**The pressure at which YNi (Pnma) attains a chosen mean nearest-neighbour distance**

The aim here is to find the pressure at which YNi (Pnma) has a mean nearest-neighbour distance of 2.648 Å to within 0.002 Å. We address this with PBEsol in VASP 6.6.1. Runs are available at 0, 2.5, 5 and 10 GPa and at no other settings.

A first run at 0 GPa returns 2.659 Å. The value so far is too high. Since pressure usually brings the atoms closer together, the next run moved to 5 GPa, which gave 2.638 Å.

A straight line through the last two runs reaches the target at about 2.6 GPa. The nearest available setting is 2.5 GPa, which gives 2.648 Å. This meets the target of 2.648 Å within the tolerance, which concludes the search.